The question here is the biaxial strain in the (0001) plane at which the density of WMoSe4 (P-6m2) comes to 8.22 g/cm³, within 0.02 g/cm³. It is answered by calculations with GFN1-xTB in tblite. Calculations can be done at -1, 0, +1 and +2 % and at no other setting.

At 0 %, the first run gives 8.52 g/cm³.

It is known that stretching a crystal usually lowers its density. With the current value too high, the search continues at +1 %, which yields 8.38 g/cm³.

A straight line through the last two runs reaches the target at about +2.1 %. The nearest setting available is +2 %, which gives 8.23 g/cm³.

The result lies close enough to 8.22 g/cm³, so the search stops after three runs.